Calculations with r2SCAN in VASP are run on 9 crystals of four elements, one after the other, until one has a minimum direct gap of 2.44 eV within 0.20 eV. All structures had first been relaxed using PBE.

For each candidate, the mean atomic mass is known in advance. The values are:

| candidate | mean atomic mass (u) |
|---|---|
| ZrHfGe2O8 (I-4m2) | 45.25 |
| La2ScAl3O9 (Cmmm) | 36.51 |
| Na3PH6O7 (R3) | 12.82 |
| TiGe2SnO6 (Pmm2) | 40.78 |
| YAl2GaO6 (R32) | 30.86 |
| SiGePbO6 (P2) | 44.88 |
| KLaZr2O6 (P4/mmm) | 45.64 |
| BaCd2SeC (P3m1) | 90.63 |
| MgZn4Cd3O8 (P3m1) | 46.94 |

The choice is guided by earlier results for crystals of four elements. In these, the minimum direct gap is mostly smaller where the mean atomic mass is higher. The search begins with SiGePbO6. The calculated minimum direct gap is 1.99 eV. This is too low. A crystal with a lower mean atomic mass is next: TiGe2SnO6, with 40.78 u. It gives 2.31 eV. That is within the tolerance, so this crystal is the one sought. The search took two runs.